Using r2SCAN in GPAW, the thickness of a film with (111) faces is varied until the minimum direct gap of Mg2Ge (antifluorite) lies within 0.010 eV of 1.206 eV. Runs are possible at 3.7, 7.3, 11 and 14.7 Å only, so the answer has to be one of these settings.

With the setting at 14.7 Å, the first result is 1.292 eV.

Starting at the edge of the range produced a result that was too high. The search therefore continues on the one remaining side with 7.3 Å, for which the calculation gives 1.205 eV.

That result lies close enough to 1.206 eV, so no further run is needed.